Goal: among 14 crystals of four elements, one with a band gap of 1.033 eV, within 0.100 eV. Candidates run one by one with optB88-vdW in SIESTA 5.4.2. The input structures are PBEsol relaxed structures.

The candidates, with mean atomic mass as already known:

```
candidate           mean atomic mass (u)
YAl2InN4 (Pmmm)                       39
Mn2CdNi4Si (R-3m)                     61
MnFeNi5Pt (P4/mmm)                    75
MgZnPI (P3m1)                         62
NaScZr2O6 (I-42m)                     35
AlGaIn2As4 (Pm)                       78
La2YAl3O9 (Cmmm)                      39
TiPtSiP (P4/nmm)                      76
HfTi2PbO6 (P4/mmm)                    58
SrLaFe2O6 (P4/mmm)                    43
Sc3Ga2InN6 (P3m1)                     39
CaLi2SiO4 (P3_121)                    18
Al3Ga2InAs6 (Cm)                      65
Mn2CoRhGe2 (P-6m2)                    69
```

Earlier results for crystals of four elements show that those with a higher mean atomic mass mostly have a smaller band gap. This guides the choice.

1. Mn2CdNi4Si first: 0.000 eV.
2. That is too low, so the next candidate has a lower mean atomic mass: HfTi2PbO6, with 58 u. It gives 0.000 eV.
3. The result is too low, so SrLaFe2O6 follows, its mean atomic mass lower at 43 u. Result 0.000 eV.
4. The value lies below the target, and a candidate with a lower mean atomic mass is taken: NaScZr2O6 (35 u), which gives 3.064 eV.
5. The result is too high, so YAl2InN4 follows, its mean atomic mass higher at 39 u. Result 1.058 eV.

This crystal meets the target of 1.033 eV within tolerance. Search ends.